The task is to find the pressure at which Tl (hcp) has a mean nearest-neighbour distance of 3.472 Å, to within 0.007 Å. The answer is sought through SevenNet-l3i5 calculations in SevenNet 0.13.0. Results can be obtained at 0, 1.5, 3 and 4.5 GPa and at no other setting.

A first run at 4.5 GPa gives 3.381 Å.

The last value was too low, and pressure usually brings the atoms closer together. Accordingly, 3 GPa is tried next and yields 3.419 Å.

Linear estimation from the last two runs suggests 0.9 GPa. Taking the nearest available setting, 1.5 GPa, one obtains 3.468 Å.

The result meets the target within the tolerance, and the search stops here, after three runs.

Table of runs, in order of execution:

| pressure (GPa) | mean nearest-neighbour distance (Å) |
|---|---|
| 4.5 | 3.381 |
| 3 | 3.419 |
| 1.5 | 3.468 |